At which strain along [001] under uniaxial stress does the mean nearest-neighbour distance of Hf3SnO8 (Amm2) reach 2.0519 Å, within 0.0005 Å? This section answers the question with PBE calculations in VASP. Calculations are available only at -1.5, -0.75, 0, +0.75 and +1.5 %.

Beginning at 0 %, the calculation returns 2.0493 Å.
Since the result is too low and its dependence on the setting is not yet known, a second run follows at −1.5 %. It yields 2.0540 Å.
A straight line through the previous two results crosses the target at about −0.83 %. Taking the nearest available setting, −0.75 %, yields 2.0516 Å.
The result is close enough to 2.0519 Å to lie within the tolerance, so the search stops here.